I wanted to find the strain along [001] under uniaxial stress at which InBi (P4/nmm) had a volume per atom of 29.88 Å³, to within 0.03 Å³, and ran PBE+D3(BJ) calculations in CP2K 2026.2 to find it. The calculations could only be run at -2.4, -1.2, 0, +1.2 and +2.4 %.

I started at 0 %, which gave 29.73 Å³. With the result too low, I used the fact that stretching a crystal usually gives it more volume to pick the side of the next step. +2.4 % gave 30.01 Å³. A straight line through the last two runs reached the target at about +1.3 %. The nearest available setting was +1.2 %, which gave 29.87 Å³. Since that was close enough to 29.88 Å³, no further runs were needed.